### Tuning the density of Mn2AsP (Pmc2_1) by biaxial strain in the (001) plane

Aim: find the biaxial strain in the (001) plane at which Mn2AsP (Pmc2_1) has a density of 6.82 g/cm³, within 0.01 g/cm³. The runs use SevenNet-0 in SevenNet 0.13.0. Runs can only be done at -1.5, -0.75, 0, +0.75 and +1.5 %. Nothing in between is available.

Starting at 0 %, the result is 6.88 g/cm³. Current result too high. Physically, stretching a crystal usually lowers its density. That points towards +1.5 %, which returns 6.77 g/cm³.

A straight line through the last two runs reaches the target at about +0.82 %. The nearest setting available is +0.75 %, which gives 6.82 g/cm³. That is near enough to 6.82 g/cm³. Search finished after three runs.